# Solution sheet: pressure and the volume per atom of Si4GeC5 (R3m)

The target is a volume per atom of 11.715 Å³ for Si4GeC5 (R3m), within 0.010 Å³. The setting to vary is the pressure. Each run uses rev-vdW-DF2 in VASP. Runs are possible only at 0, 0.5, 1 and 1.5 GPa.

We begin at 0 GPa and get 11.781 Å³. The result is too high. Recall that pressure lowers the volume per atom. We therefore try 1 GPa and get 11.646 Å³.

From the last two runs, a straight line puts the target at about 0.49 GPa. The nearest setting is 0.5 GPa. There we get 11.710 Å³. This is within the tolerance of the target value. We stop here after three runs.